Among 13 crystals of four elements, a crystal with a maximum zone-centre phonon frequency without LO shift of 262 cm⁻¹, within 20 cm⁻¹, is sought. Candidates are calculated one after another with SevenNet-l3i5, using SevenNet.

The volume per atom of each candidate is known from earlier calculations and is listed below.

```
candidate    structure  volume per atom (Å³)
LaTi2BiO6           Cm                  12.8
LuYNi4Si4         C2/m                  14.8
TiSi3SnC3         P3m1                  14.3
Rb2ZnPtCl6       P-3m1                  26.9
La2HfPbO6          R-3                  16.7
Na2VZnO4         P-6m2                  13.4
LaYAl2O6         I-42m                  10.8
Gd2MnFeSi2       P-4m2                  18.3
Zn4CdSnO6           Cm                  14.1
Sr2AlBiO6       P4/mmm                  13.5
ScZrVMn           Pmmm                  17.5
Ga2Sb2P3Cl3       Pmm2                  24.0
InCu7Ag2Sn2       P3m1                  15.6
```

Earlier results for crystals of four elements show that those with a larger volume per atom mostly have a lower maximum zone-centre phonon frequency without LO shift. This guides the choice of candidates.

The first calculation concerns LaTi2BiO6. Its maximum zone-centre phonon frequency without LO shift comes out at 603 cm⁻¹.

Because the result lies above the target, the choice falls on a crystal with a larger volume per atom, namely Gd2MnFeSi2 (18.3 Å³). The calculated value is 364 cm⁻¹.

Since the value exceeds the target, the next candidate should have a larger volume per atom. The calculation for Ga2Sb2P3Cl3, whose volume per atom is 24.0 Å³, gives 333 cm⁻¹.

As the value is too high, a candidate with a larger volume per atom is selected, namely Rb2ZnPtCl6, with 26.9 Å³. Its result is 264 cm⁻¹.

The crystal thus meets the target of 262 cm⁻¹, and the search concludes.